We search 11 films that contain selenium for an electron affinity of 3.612 eV, within 0.090 eV. The calculations use r2SCAN in VASP 6.6.1. One candidate is done at a time. The crystal structures were relaxed beforehand with a different method, PBE. We start from known values. Earlier calculations give the following band gap for the candidates:

```
candidate,crystal structure,film,band gap (eV)
Pb2TeSe(11-20),R-3m,4.5 Å,1.6
BaSeS(010),Cc,9.8 Å,1.5
SnPb4Se5(100),I4/mmm,8.8 Å,1.1
Cd2SeS(11-20),R-3m,7.9 Å,0.6
Be3Se2S(11-20),–,"11 Å, S at the surface",3.6
Ca2Zn2SeS3(11-20),P3m1,4.2 Å,3.2
Hg2TeSe(11-20),P3m1,9.1 Å,0.9
Li3LaSeC(11-20),P3m1,10.1 Å,1.2
Nb2Se3(010),P2_1/m,5.2 Å,0.4
Ti3Se2O4(001),–,"7 Å, Se at the surface",0.8
Al2SeS(100),Pmn2_1,9.4 Å,1.3
```

Earlier data on films that contain selenium help here. Those with a larger band gap tend to have a smaller electron affinity. So the band gap points to the next candidate. Start with Li3LaSeC(11-20). Result: 1.689 eV. Since the result is too low, the next candidate has a smaller band gap. This is Nb2Se3(010), with 0.4 eV. Its result: 4.447 eV. By a linear estimate the target lies at a band gap near 0.6 eV. Among those left, Cd2SeS(11-20) is closest (0.6 eV). Its result: 4.805 eV. The result for Cd2SeS(11-20) moved away from the target. This goes against the rule of thumb. So the band gap is not all that counts. The search goes on. Since the result is too high, the next candidate has a larger band gap. This is SnPb4Se5(100), with 1.1 eV. Its result: 3.582 eV. This is the crystal that was sought.